Goal: a formation energy of -1.5627 eV/atom, with a tolerance of 0.1000 eV/atom. Candidates: 11 crystals of three elements. Method: PBEsol in SIESTA 5.4.2, one crystal per run.

Below, the mean nearest-neighbour distance of each candidate, taken from earlier calculations.

```json
[
  {"candidate": "ScTaO4 (P2/c)", "mean nearest-neighbour distance (Å)": 1.9508},
  {"candidate": "Li4ZnP2 (R-3m)", "mean nearest-neighbour distance (Å)": 2.4065},
  {"candidate": "YTaO4 (Cmmm)", "mean nearest-neighbour distance (Å)": 2.0198},
  {"candidate": "Ca6GeO8 (Fm-3m)", "mean nearest-neighbour distance (Å)": 2.1806},
  {"candidate": "Mg3Te2Se (C2/m)", "mean nearest-neighbour distance (Å)": 2.8498},
  {"candidate": "Al3CuAg (Cm)", "mean nearest-neighbour distance (Å)": 2.6433},
  {"candidate": "Sc3AlO (Pm-3m)", "mean nearest-neighbour distance (Å)": 2.3551},
  {"candidate": "Zn3HgTe4 (P-43m)", "mean nearest-neighbour distance (Å)": 2.6829},
  {"candidate": "Ta3WN2 (Imm2)", "mean nearest-neighbour distance (Å)": 2.1425},
  {"candidate": "MgGeBi2 (I-42d)", "mean nearest-neighbour distance (Å)": 2.7938},
  {"candidate": "Cr2CuO3 (C2/m)", "mean nearest-neighbour distance (Å)": 2.0093}
]
```

In earlier results on crystals of three elements, mean nearest-neighbour distances and formation energies mostly rise together: a larger mean nearest-neighbour distance, a higher formation energy. That guides the choice.

The first candidate is Al3CuAg. Its formation energy comes out as -0.0643 eV/atom. Too high. A crystal with a smaller mean nearest-neighbour distance comes next: Sc3AlO, at 2.3551 Å. It gives -1.5901 eV/atom. This is the crystal that was looked for.